Screening crystals of the CsCl type for their maximum zone-centre phonon frequency without LO shift

Using rVV10 in VASP 6.6.1, we calculate the maximum zone-centre phonon frequency without LO shift of 8 crystals of the CsCl type one by one until a value of 142.67 cm⁻¹, within 4.00 cm⁻¹, is found. The table below lists the mean nearest-neighbour distance of each candidate, as known from earlier calculations.

| candidate | mean nearest-neighbour distance (Å) |
|---|---|
| MgPd | 2.77 |
| NbRu | 2.77 |
| NbW | 2.83 |
| NbV | 2.76 |
| MgAg | 2.89 |
| TiNb | 2.84 |
| TaNb | 2.89 |
| YZn | 3.10 |

Earlier results for crystals of the CsCl type show that those with a larger mean nearest-neighbour distance mostly have a lower maximum zone-centre phonon frequency without LO shift. We use this to guide the choice among the candidates.

Our first calculation is for MgPd, and the result is 231.42 cm⁻¹.

To bring the value down, the next candidate is YZn, with a larger mean nearest-neighbour distance, namely 3.10 Å. Its result is 141.59 cm⁻¹.

This crystal therefore meets the target of 142.67 cm⁻¹ within the tolerance, and the search ends after two runs.